A target work function sought within films that contain silicon

The aim is to identify, among 12 films that contain silicon, one whose work function equals 4.77 eV within 0.07 eV. Each candidate is calculated separately in SIESTA using optB88-vdW. The mean nearest-neighbour distance of each candidate is known from earlier calculations and is listed below.

| candidate | crystal structure | film | mean nearest-neighbour distance (Å) |
|---|---|---|---|
| TiCuSi(001) | – | 9 Å, Si at the surface | 2.557 |
| Co3W2Si4(111) | – | 9 Å, W at the surface | 2.325 |
| NiSi(100) | Pnma | 10.3 Å | 2.302 |
| TiMoSi2(110) | P2_1/m | 9.2 Å | 2.482 |
| NiPdSi2(010) | – | 12 Å, Pd at the surface | 2.360 |
| CoSi2(111) | – | 9 Å, Si at the surface | 2.325 |
| Si3C(11-20) | P3m1 | 5.1 Å | 2.002 |
| V2Co3Si4(111) | – | 9 Å, V at the surface | 2.312 |
| Ni2PdRuSi4(010) | – | 12 Å, Ru at the surface | 2.327 |
| Ni2PdPtSi4(010) | – | 12 Å, Pt at the surface | 2.354 |
| Ni2PdIrSi4(010) | – | 12 Å, Ir at the surface | 2.331 |
| Ni2SiGe(100) | Pmn2_1 | 10.2 Å | 2.311 |

The search is guided by earlier results for films that contain silicon: in these, a larger mean nearest-neighbour distance is mostly accompanied by a smaller work function.

Calculated first, TiMoSi2(110) gives a work function of 3.67 eV. This lies below the target. With its smaller mean nearest-neighbour distance of 2.302 Å, NiSi(100) is calculated next and gives 4.79 eV. This lies within the tolerance around the target of 4.77 eV, so this crystal is the one sought. The search required two runs.